In this section I look for the pressure that brings the minimum optical phonon frequency of CdZnS2 (P-4m2) to 68.13 cm⁻¹, within 0.40 cm⁻¹, with calculations done in the unnamed code at the PBEsol level. Only the settings 0, 1.5, 3 and 4.5 GPa were available for the runs.

The search begins at 3 GPa, where the result is 62.69 cm⁻¹. This value is lower than the target, and to find out which way to go a second run was made at 1.5 GPa, which gives 65.61 cm⁻¹. From a linear estimate based on the last two runs, the target should be reached at about 0.2 GPa. Running at the nearest available setting, 0 GPa, gives 68.18 cm⁻¹. That is within the tolerance, so this run concluded the search.